Target: a pressure of -0.4 GPa ± 0.1 GPa for Be (bcc), by adjusting the volume per atom. Calculations: BLYP, the unnamed code. Settings available for runs: 6.895, 7.521, 7.835, 7.871, 8.148, 8.461 and 8.775 Å³. Intermediate values are not covered.

The search begins at 6.895 Å³, with a result of 19.1 GPa.

A smaller volume means a higher pressure. With the value so far too high, the search continues at 7.871 Å³, which yields -0.4 GPa.

With this result inside the tolerance, the search is complete.